The search is among 11 crystals that contain platinum. The target is an elastic constant C44 of 100.0 GPa, within 4.0 GPa. Calculations are made singly, with PBE in the unnamed code. Earlier work provides volume per atom for each candidate, as listed in the following table.

```
candidate           volume per atom (Å³)
LaAl3Pt (I4mm)                    20.621
Rb2PtBr3Cl3 (R3m)                 32.355
Al2Pt (I4/mmm)                    15.349
Al3NiPt (P3m1)                    15.151
Mn6PtIr (P-6m2)                   11.814
Y2ZnPt (P4/mmm)                   22.193
FePt3 (Cu3Au type)                14.958
PdPtSi (P-62m)                    14.710
Li2CdPt (F-43m)                   16.237
CsRbPtBr3Cl3 (R3m)                33.947
Al2CoPt (Heusler)                 13.331
```

Earlier results are available for crystals that contain platinum. They show that those with a larger volume per atom mostly have a lower elastic constant C44, and the candidates are chosen accordingly. The first choice is Al2Pt, with a result of 91.8 GPa. The value is too low. The next candidate, PdPtSi, has a smaller volume per atom (14.710 Å³). For it, 89.4 GPa is obtained. The result for PdPtSi moved away from the target. This goes against the rule of thumb. So the volume per atom is not all that counts. The search is continued. With the result below the target, we chose Al2CoPt, which had a smaller volume per atom at 13.331 Å³, and got 103.6 GPa. The crystal sought has therefore been found.